We have 9 crystals of space group C2/c and want the one with a band gap of 2.3 eV, allowing 0.2 eV. The band gap is calculated with HSE06@PBE in GPAW 26.7.0 for one candidate at a time. All calculations start from structures relaxed beforehand with PBEsol. We already know the mean atomic mass of all candidates. They are listed below.

| candidate | mean atomic mass (u) |
|---|---|
| Sr2TeO5 | 47.85 |
| MgSe2O5 | 32.78 |
| Ba2ZnO3 | 64.67 |
| SiGe | 50.36 |
| SiGeO4 | 27.45 |
| BaSe2 | 98.42 |
| Li2HfO3 | 40.06 |
| Li2CS3 | 20.35 |
| Ge2SnO6 | 40.00 |

Earlier results for crystals of space group C2/c show that those with a higher mean atomic mass mostly have a smaller band gap. We use this to guide the choice. We start with SiGeO4. Its band gap is 6.1 eV. Since we are above the target, we move to a higher mean atomic mass and try Ba2ZnO3, with a mean atomic mass of 64.67 u. This gives 4.7 eV. The result is above the target. We therefore pick a crystal with a higher mean atomic mass, BaSe2 (98.42 u), and get 1.3 eV. The search ends here without a hit. The rule that guided it, combined with what we computed, points to a mean atomic mass somewhere from 64.67 u to 98.42 u. There is no untried candidate in that interval, so we stop. For the record, the closest result was the one for BaSe2, at 1.3 eV.